The question is this. At what share of Al replaced by Ga does the band gap of LiAlO2 (R-3m) reach 9.79 eV, within 0.20 eV? We answer it with evGW0@r2SCAN calculations in VASP. The structures were relaxed beforehand with PBEsol. Calculations can be run at 0, 33.3, 66.7 and 100 %, and at no other setting.

At 100 %, the starting point, the value is 6.69 eV. The first setting was the outermost one available. Its value was too low. So the remaining choices all lie on one side. We try 66.7 % next and obtain 7.45 eV. We have not gone far enough. The next run is at 33.3 %, a step further on. It returns 8.42 eV. The change was in the right direction but too small. At 0 %, further along, we get 9.77 eV. That is close enough to 9.79 eV. The search stops after four runs.